The search covers 11 crystals that contain titanium. The goal is a net spin moment per atom within 0.02 μB of 0.59 μB, computed with SCAN in VASP 6.6.1 for one candidate after another. Before these calculations, the structures were relaxed with r2SCAN. The density of states near the Fermi level of every candidate is known from earlier calculations and listed below.

```
candidate          structure  DOS within 0.2 eV of the Fermi level (states/eV per atom)
Ti2CrN3                P-3m1                                                      0.360
Sr2TiVO6              P4/mmm                                                      0.183
TiVO3       cubic perovskite                                                      0.641
Ti3Cu4                I4/mmm                                                      0.383
TiAl3Co3Mo              R-3m                                                      0.569
Ba2TiVO6              P4/mmm                                                      0.188
TiVPb2O6              P4/mmm                                                      0.194
TiTaO4                 I-4m2                                                      0.340
LaTiAl2O6             P4/mmm                                                      0.128
TiNbO4                 I-4m2                                                      0.429
TiVO4                  I-4m2                                                      0.530
```

In earlier results on crystals that contain titanium, the net spin moment per atom was mostly larger for those with a higher density of states near the Fermi level. This trend guides the choice.

1. For TiVPb2O6, the first candidate, the calculated net spin moment per atom is 0.10 μB.
2. The result lies below the target. A crystal with a higher density of states near the Fermi level comes next, TiAl3Co3Mo (0.569 states/eV per atom), and gives 0.60 μB.

This crystal is the match, and the search concludes.